I have 12 crystals that contain sulfur to choose from and want one with a minimum direct gap of 2.0 eV, within 0.1 eV. The minimum direct gap is calculated with PBEsol in GPAW 26.7.0, candidate by candidate. The crystal structures used here had already been relaxed with r2SCAN.

The mean atomic mass of each candidate is already known and is listed below.

```
candidate   structure  mean atomic mass (u)
Mg3Zn2CdS6         Pm                  42.4
MgZnS2            R3m                  38.5
Be4SeS3         P-43m                  26.4
BaTiS3           P3m1                  56.3
PtS          P4_2/mmc                 113.6
Cd7Te5SeS          Cm                 109.7
K5NaS3          P-62m                  35.0
Zn2BeS3          P3m1                  39.3
TeSO6             R-3                  32.0
HfTiSi2S8       I-4m2                  44.9
KBiS2            R-3m                  78.0
Be3CdTe2S2       Cmm2                  57.3
```

Earlier results on crystals that contain sulfur link a higher mean atomic mass to a smaller minimum direct gap in most cases, and I rely on that when picking candidates. First I calculate MgZnS2, which gives 2.3 eV. The result lies above the target. Next I take HfTiSi2S8, with a higher mean atomic mass of 44.9 u, and obtain 1.0 eV. From the last two results, a straight line suggests a mean atomic mass near 40.0 u. I take Zn2BeS3, the nearest of those left at 39.3 u, and obtain 2.7 eV. If I draw a straight line through the last two results, the target falls at a mean atomic mass of about 41.6 u. The closest remaining candidate is Mg3Zn2CdS6, at 42.4 u, and it yields 2.0 eV. This candidate is the one I wanted, found after four runs.